### Selection of a crystal with a chosen minimum optical phonon frequency from crystals of space group C2 that contain oxygen

Among 8 crystals of space group C2 that contain oxygen, one is sought whose minimum optical phonon frequency equals 75 cm⁻¹ to within 2 cm⁻¹. Candidates are calculated one by one with PBE in the unnamed code. Earlier calculations provide the following mean nearest-neighbour distance for the candidates.

```
candidate  mean nearest-neighbour distance (Å)
Ti2GeO6                                  1.784
AuB3O6                                   1.446
YScSi2O7                                 1.739
ScInSi2O7                                1.728
ScGaSi2O7                                1.713
Hf2GeO6                                  1.843
ScAlSi2O7                                1.705
LaB3O6                                   1.481
```

Among crystals of space group C2 that contain oxygen, a larger mean nearest-neighbour distance has mostly gone with a lower minimum optical phonon frequency in earlier results. The choice of candidates follows this.

Starting with ScAlSi2O7, the result is 110 cm⁻¹. The result exceeds the target. The next candidate should have a larger mean nearest-neighbour distance, and Hf2GeO6, at 1.843 Å, is chosen. It yields 67 cm⁻¹. A linear estimate places the target at a mean nearest-neighbour distance of about 1.817 Å. Among those not yet calculated, Ti2GeO6 comes closest with 1.784 Å. It yields 75 cm⁻¹. Ti2GeO6 meets the target with 75 cm⁻¹.